### Finding the pressure that gives InCuSe2 (P-4m2) a chosen lattice parameter c

Which pressure brings the lattice parameter c of InCuSe2 (P-4m2) to 5.6673 Å, give or take 0.0030 Å? Runs with PBEsol in Quantum ESPRESSO settle it. The available runs cover 0, 0.5, 1, 1.5 and 2 GPa and nothing in between.

We start at 0 GPa and obtain 5.7283 Å. The value so far is too high. Since pressure usually shortens the lattice parameters, the next setting to try is 1 GPa, which gives 5.6987 Å. A straight line through the last two runs reaches the target at about 2.06 GPa. The nearest available setting is 2 GPa, which gives 5.6659 Å. The value meets the target of 5.6673 Å within the tolerance. The search is complete after three runs.